**Finding the strain along [0001] under uniaxial stress that sets the density of Ga2TeSe (P-3m1)**

The task is to find the strain along [0001] under uniaxial stress at which Ga2TeSe (P-3m1) has a density of 5.19 g/cm³, within 0.01 g/cm³. Each trial is an r2SCAN+D4 calculation in VASP. Runs are available at -3.6, -2.4, -1.2 and 0 % only, so the answer must be sought among these settings.

The first run, at −3.6 %, gives 5.34 g/cm³. As the current value is too high and stretching a crystal usually lowers its density, the search moves to −2.4 %. This gives 5.29 g/cm³.

Drawing a straight line through the two most recent results, we expect the target near 0.0 %. We therefore run at 0 %, the closest setting to hand, and obtain 5.19 g/cm³. That result is close enough to the target of 5.19 g/cm³, and the search ends after three runs.